Target: a Poisson's ratio of 0.1586 for Li3P (P6_3/mmc), to within 0.0008, by varying the biaxial strain in the (11-20) plane. Calculations were done with PBEsol in Quantum ESPRESSO. We can carry out calculations at -1, 0, +1 and +2 %, and at no other settings.

The run at 0 % comes out at 0.1641. Too high, but a single run gives no direction, so we added a run at +2 %. It gives 0.1539. The last two points, joined by a straight line, meet the target at about +1.1 %. We used +1 %, the nearest setting, which gives 0.1587. Close enough to 0.1586, so the search is complete.